Which of 11 crystals that contain silicon has a density of 4.328 g/cm³, within 0.200 g/cm³? We answer this by calculating one candidate at a time with r2SCAN in VASP. The following table gives the known mean atomic mass of the candidates.

\begin{tabular}{lrr}
\hline
candidate & structure & mean atomic mass (u) \\
\hline
Zr3SiO8 & P-43m & 35.8 \\
ZrSi2GeO8 & P3m1 & 29.0 \\
SiGe2SnO8 & C2/m & 35.0 \\
Ti2PdPtSi4 & Pm & 63.7 \\
SiN & Pnnm & 21.0 \\
Si2Ge2PbC & Imm2 & 70.1 \\
Ca6SiBiN2 & Fm-3m & 50.6 \\
Cu8SiGe3 & I4mm & 62.9 \\
V10Si3Ge3 & P-62m & 50.7 \\
SiGe5 & P3m1 & 65.2 \\
NbSi2C3 & I-4m2 & 30.9 \\
\hline
\end{tabular}

Among crystals that contain silicon, a higher mean atomic mass mostly goes with a higher density, as earlier results show. We use this to choose which candidate to calculate.

For ZrSi2GeO8, the first candidate, the density is 2.304 g/cm³.

We are below the target and go to a higher mean atomic mass: the calculation for V10Si3Ge3, with a mean atomic mass of 50.7 u, yields 6.252 g/cm³.

Joining the two latest results by a straight line, we expect the target near a mean atomic mass of 40.1 u. We take Zr3SiO8, whose mean atomic mass of 35.8 u is nearest, and obtain 5.604 g/cm³.

Since we are above the target, we move to a lower mean atomic mass. NbSi2C3, at 30.9 u, gives 4.393 g/cm³.

This value matches the target of 4.328 g/cm³, so the crystal is the one sought, and we stop here.